The question here is at which pressure the lattice parameter c of LiCoO2 (R-3m) reaches 13.79 Å, within 0.01 Å. We'll answer it with PET-MAD-S 1.6 calculations in UPET 0.3.1. Keep in mind that the choices are 0, 1.5, 3 and 6 GPa. We can't do a run at any other setting.

Our first run is at 3 GPa, and it comes out at 13.91 Å.

So far the result is too high. The physics helps here: pressure usually shortens the lattice parameters. Following that, we pick 6 GPa, which comes out at 13.79 Å. So we're within the tolerance, and that ends the search.